**Data for crystals that contain oxygen: locating a given density**

A density of 4.7 g/cm³, to within 0.2 g/cm³, is sought among 10 crystals that contain oxygen. Each candidate in turn is calculated with revPBE+D3(BJ) in VASP.

Each candidate is listed below together with its mean atomic mass, which is already known.

```
candidate	structure	mean atomic mass (u)
SiO	CsCl type	22.04
KTaO3	cubic perovskite	53.61
SrO	rock salt	51.81
La2O3	P6/mmm	65.16
CO2	I-42d	14.67
CdO	rock salt	64.20
SnO2	fluorite	50.24
WO3	P4/nmm	57.96
CoPtO2	R-3m	71.50
VO2	rutile	27.65
```

Earlier results for crystals that contain oxygen show that those with a higher mean atomic mass mostly have a higher density. This trend, which holds for crystals that contain oxygen, guides the choice of candidates.

For KTaO3, the first candidate, the density comes out at 6.9 g/cm³. Too high, so the search moves to a lower mean atomic mass. VO2, at 27.65 u, yields 4.7 g/cm³. The crystal sought has therefore been found, after two runs.